# Which pressure gives the wanted lattice parameter a for ZrHf3O8 (Cmmm)

I want the pressure at which the lattice parameter a of ZrHf3O8 (Cmmm) reaches 7.03 Å, within 0.01 Å. I calculate it with optB88-vdW in CP2K 2026.2. My choice is limited to 0, 5, 10 and 15 GPa.

First run, at 0 GPa: 7.15 Å. The value so far is too high. Since pressure usually shortens the lattice parameters, I moved to 5 GPa, which gave 7.11 Å.

A straight line through the last two runs reaches the target at about 15.0 GPa. The nearest setting available is 15 GPa, which gives 7.03 Å. This result is within the tolerance, so no further runs are needed.